We look for the strain along [010] under uniaxial stress that gives FeMo3N4 (P2/m) a transverse strain of -0.59 %, within 0.08 %. Each run is a PBE calculation in VASP. Runs were possible at a fixed set of settings only. These were -3, -1.5, +1.5 and +3 %.

We start at -1.5 %. The result is 0.39 %. It is known that a crystal that is stretched in one direction usually shrinks across it. With the value too high, the search turns to +1.5 %. The result there is -0.40 %. We keep going the same way, to +3 %. That gives -0.79 %. Between +1.5 % and +3 % there are no other settings to try. Their results fall on either side of -0.59 %, but neither is close enough. The nearer one is +1.5 %, which gives -0.40 %. A straight line between the two results crosses the target at about +2.2 %.